On the share of F replaced by H required for a prescribed median optical transition energy of CaF2 (fluorite)

The aim is to identify the share of F replaced by H for which CaF2 (fluorite) exhibits a median optical transition energy of 15.79 eV within 0.40 eV. The calculations employ HSE06 as implemented in VASP 6.6.1. The available runs are restricted to settings of 0, 37.5, 50, 87.5 and 100 %.

We begin at 100 %, which gives 7.99 eV. A result that is too low at the outermost setting leaves only one direction open. The subsequent run therefore used 87.5 %, for which the value was 8.28 eV. The direction was right but the step too small. A run at 50 %, further along, gives 10.69 eV. The change was in the correct direction yet insufficient. Continuing to 0 % yields 15.64 eV. This value lies within the tolerance, and the search therefore ends after four runs.